Runs with PBEsol in VASP are used to locate the biaxial strain in the (110) plane at which the volume per atom of Ti2Ta2NbCo5 (P4/mmm) equals 13.352 Å³, within 0.020 Å³. Settings that can be run are limited to -3, -1.5, 0, +1.5 and +3 %.

First run at 0 %: 13.168 Å³. So far the value is too low. The next run uses +3 %, chosen because stretching a crystal usually gives it more volume. It gives 13.353 Å³. That meets the target 13.352 Å³ within tolerance. Search stopped after two runs.